Target: an ionisation energy of 4.371 eV, within 0.060 eV, among 8 films with (11-20) faces that contain sulfur. Each candidate is calculated in turn with PBEsol in GPAW.

Known mean nearest-neighbour distance of the candidates, from previous calculations:

| candidate | crystal structure | film | mean nearest-neighbour distance (Å) |
|---|---|---|---|
| AlInS3(11-20) | R3c | 6.3 Å | 2.336 |
| BaNa2S2(11-20) | P-3m1 | 9.1 Å | 2.795 |
| Cd2SeS(11-20) | P3m1 | 6.3 Å | 2.500 |
| Zn3TeSeS(11-20) | P3m1 | 4.0 Å | 2.344 |
| Pb2TeS(11-20) | P3m1 | 8.6 Å | 2.833 |
| NaYSO(11-20) | P3m1 | 6.4 Å | 2.183 |
| KBiS2(11-20) | R-3m | 6.1 Å | 2.841 |
| MgS2(11-20) | R-3m | 5.9 Å | 2.229 |

Earlier results for films with (11-20) faces that contain sulfur show that those with a larger mean nearest-neighbour distance mostly have a lower ionisation energy. This was used to guide the choice. The first candidate is NaYSO(11-20), with an ionisation energy of 4.704 eV. To bring the result down, AlInS3(11-20) is calculated next, with a larger mean nearest-neighbour distance of 2.336 Å. It gives 6.122 eV. The result for AlInS3(11-20) moved away from the target, against the rule of thumb. So the mean nearest-neighbour distance is not all that counts. The search continues. Since the last value exceeds the target, a candidate with a larger mean nearest-neighbour distance is chosen. KBiS2(11-20) (2.841 Å) gives 4.238 eV. From a straight line through the two latest results, a mean nearest-neighbour distance of about 2.805 Å is expected to meet the target. BaNa2S2(11-20), with 2.795 Å, is nearest among the remaining ones. Result: 4.391 eV. This crystal matches the target, so the search is stopped. Total: four runs.